PET-OMat-S calculations in UPET are run on 14 crystals that contain silver, one at a time, until one shows a transverse speed of sound of 1.803 km/s within 0.040 km/s.

The volume per atom of every candidate is known from earlier calculations and listed below.

```
candidate           volume per atom (Å³)
Ag2SeS (R-3m)                     19.645
AgMo3 (Pm-3n)                     16.024
CoCuAgSn (Pmmm)                   15.280
Ni2AgTe4 (spinel)                 24.634
GaAgTe2 (I-42d)                   31.727
Ag4Pt (R-3m)                      17.119
InAg2BSe4 (I-4)                   24.148
NiAg (R-3m)                       14.212
Ni2CuAg3Sn2 (Pm)                  16.175
Ag2SnTe3 (Cmc2_1)                 34.519
CoAgMo6 (Pm-3)                    15.305
Co2CuAg3Sn2 (Amm2)                16.518
SrAg2S2 (P-3m1)                   22.652
LiAlAg2 (Heusler)                 15.909
```

Among crystals that contain silver, a larger volume per atom has mostly gone with a lower transverse speed of sound in earlier results, and the search uses this.

For SrAg2S2, the first candidate, the calculated transverse speed of sound is 2.032 km/s.

This is too high, so the next candidate has a larger volume per atom: Ni2AgTe4, at 24.634 Å³. It gives 1.647 km/s.

By a linear estimate, the target corresponds to a volume per atom of about 23.831 Å³. The next candidate is InAg2BSe4, nearest at 24.148 Å³, which gives 1.756 km/s.

The search is complete without a hit. Its guiding rule, applied to the results, places the volume per atom of the wanted crystal between 22.652 Å³ and 24.148 Å³. All untried candidates fall outside this window. The closest value, 1.756 km/s, was found for InAg2BSe4.